We had 10 crystals that contain indium and wanted one with a band gap of 1.2 eV, give or take 0.1 eV. Each candidate took its own PBE0 calculation in VASP, one after the other. Before any of this, the crystal structures had been relaxed with PBEsol.

What we knew going in was the mean atomic mass of each candidate, shown below.

```
candidate  structure  mean atomic mass (u)
Ga2InN3         C222                    49
In7As3P4          Cm                    82
Al2InN3         P3m1                    35
Ga2InB2N5      I-4m2                    35
AlInCu2O4      P-3m1                    42
Ga3InSb4       P-43m                   101
InAlN2         P-4m2                    42
Al2In3As5       Imm2                    77
Sc3InN4       P4/mmm                    38
VInO4       I4_1/amd                    38
```

The choice was guided by earlier results for crystals that contain indium, where those with a higher mean atomic mass mostly had a smaller band gap. First up was Sc3InN4. Its band gap was 2.0 eV. It was too high, so we went for a crystal with a higher mean atomic mass. That was Ga2InN3, at 49 u, and it came out at 2.6 eV. For Ga2InN3 the value went the wrong way, which showed that mean atomic mass did not tell the whole story. The search continued. Since the result was above the target, we moved to a higher mean atomic mass and took Al2In3As5 (77 u), which gave 1.9 eV. With the result above the target, we chose Ga3InSb4, which had a higher mean atomic mass at 101 u, and got 1.2 eV. That matched the target of 1.2 eV, and the search ended after four runs.